Aim: the biaxial strain in the (001) plane that brings the density of ZrAs (rock salt) to 6.820 g/cm³, within 0.010 g/cm³. Method: PBEsol in VASP 6.6.1. I can run the calculations only at the following settings: 0, +0.5, +1 and +1.5 %.

At 0 %, the first calculation yields 6.976 g/cm³. The last run left the value too high. Given that stretching a crystal usually lowers its density, the next setting should be +0.5 %. With it I get 6.915 g/cm³. A straight line through the last two runs reaches the target at about +1.28 %. The nearest available setting is +1.5 %, which gives 6.796 g/cm³. With the target between the values at +0.5 % and +1.5 %, the next run is at +1 %. It yields 6.856 g/cm³. Between +1 % and +1.5 % there is no further setting to try, and the target of 6.820 g/cm³ falls between their results. Neither is within the tolerance. Closest: +1.5 %, giving 6.796 g/cm³. Linear estimate for the target: about +1.30 %.